**Screening crystals that contain tin for a target bulk modulus**

Calculations with SevenNet-l3i5 in SevenNet are carried out on 11 crystals that contain tin, one at a time, to find one with a bulk modulus of 114.48 GPa, within 3.00 GPa.

Values of the mean nearest-neighbour distance from earlier calculations are available for each candidate and are shown in the table below.

```
candidate       structure  mean nearest-neighbour distance (Å)
Mg2Zn4CdSnO8           P1                                2.028
Ca2ZrSnO6              Pm                                2.111
Sn2Te3Se             R-3m                                2.894
MgZn8SnO10            P-4                                2.023
MgSnAs2              P3m1                                2.615
Ge9Sn2C                Cm                                2.346
GaAuPdSn             P3m1                                2.701
Ca3SnO              Pm-3m                                2.626
Fe3SnPb              R-3m                                2.635
TiSn3S8              R-3m                                2.520
HfSi2Ge2Sn3O16         C2                                1.796
```

The selection of candidates is guided by earlier results for crystals that contain tin, in which a larger mean nearest-neighbour distance mostly goes with a lower bulk modulus.

Starting with Mg2Zn4CdSnO8, the result obtained is 100.96 GPa. As the result is too low, a candidate with a smaller mean nearest-neighbour distance is taken next. For MgZn8SnO10 (2.023 Å), the calculation gives 116.26 GPa. This crystal is therefore the one sought, and the search ends after two runs.